To see at which biaxial strain in the (110) plane Rb2CaH4 (I4/mmm) attains a mean nearest-neighbour distance of 2.3671 Å, within 0.0030 Å, we run a sequence of calculations with PBEsol in VASP 6.6.1. We should keep in mind that runs can only be made at the following settings: -3, -2, -1 and 0 %.

A first run at 0 % yields 2.4188 Å.

The value so far is too high. Since stretching a crystal usually moves its atoms apart, the next setting should lie on the side this indicates, and so we take −1 %, which gives 2.4016 Å.

Treating the last two runs as lying on a straight line, the target falls at about −3.0 %. At −3 %, the nearest available setting, we find 2.3686 Å.

That settles it. At −3 %, the result of 2.3686 Å lies within the tolerance, after three runs.